## Finding a target defect formation energy among nitrogen interstitials

We search 10 nitrogen interstitials for a defect formation energy of −1.0 eV within 0.2 eV, running PBEsol in the unnamed code for one candidate after another. The maximum shift of a host atom of each candidate is known from earlier calculations:

```
candidate  crystal structure                            defect  max. shift of a host atom (Å)
IrO2                I4_1/amd  N interstitial, cell of 31 atoms                           1.03
TaWN2                  P-6m2  N interstitial, cell of 37 atoms                           0.67
TaCo6W                 P-6m2  N interstitial, cell of 25 atoms                           0.21
HfB2                  P6/mmm  N interstitial, cell of 55 atoms                           0.46
V6WN7                    R-3  N interstitial, cell of 29 atoms                           0.58
Cu3Sn               P6_3/mmc  N interstitial, cell of 25 atoms                           0.28
ScAlN2                P4/mmm  N interstitial, cell of 33 atoms                           0.66
Sc4Ir7Si6              Im-3m  N interstitial, cell of 35 atoms                           0.22
Si3N4                  I-43d  N interstitial, cell of 57 atoms                           0.92
Al7Ni                   C2/m  N interstitial, cell of 33 atoms                           0.16
```

The choice of candidate follows a trend seen in earlier results for nitrogen interstitials: a larger maximum shift of a host atom mostly comes with a higher defect formation energy.

First, the N interstitial in HfB2 is calculated, giving a defect formation energy of 3.8 eV. Above the target, so the search turns to a smaller maximum shift of a host atom. The N interstitial in Al7Ni, at 0.16 Å, yields −0.9 eV. With this result, the sought crystal is found and the search is complete.